This section searches 10 crystals of four elements for one with an effective hole mass of 0.8 mₑ, within 0.1 mₑ, calculating one candidate at a time with PBE in VASP. For each candidate, earlier calculations provide the band gap:

```
candidate    structure  band gap (eV)
Ca6BiSbN2        Fm-3m          0.402
Sc2Ga3InN6        P3m1          0.659
Na3SbSe2S2        Fmm2          1.370
ZnAlInS4           R3m          1.304
K2Hg3Ge2Te8         C2          0.696
AlGaIn4P6           Pm          0.807
SrCaPt3O8          R3m          0.746
LiPtClO6          P312          0.875
MgScTe2I         I-4m2          0.945
AlGaCu2Se4         I-4          0.400
```

For crystals of four elements, earlier results point to a trend: a larger band gap mostly comes with a larger effective hole mass. The choice of candidates follows it.

For Ca6BiSbN2, the first candidate, the result is 0.1 mₑ.

This is too low, so a crystal with a larger band gap comes next: K2Hg3Ge2Te8, whose band gap is 0.696 eV. It gives 0.8 mₑ.

This is the crystal that was looked for, and the search ends here.